At which strain along [110] under uniaxial stress does the transverse strain of TiNbN2 (P4/mmm) reach -0.085 %, within 0.020 %? This is answered here by calculations with PBE in GPAW. For reference, the available settings are -1, -0.5, +0.5 and +1 %, and no others.

Starting at -1 %, the calculation gives 0.156 %. It is known that a crystal that is stretched in one direction usually shrinks across it. With the current value too high, the next setting to try is -0.5 %, which yields 0.076 %.

The last two points define a straight line that meets the target at about +0.51 %. At +0.5 %, the closest available setting, the value is -0.075 %. This falls within the tolerance, so the search is complete.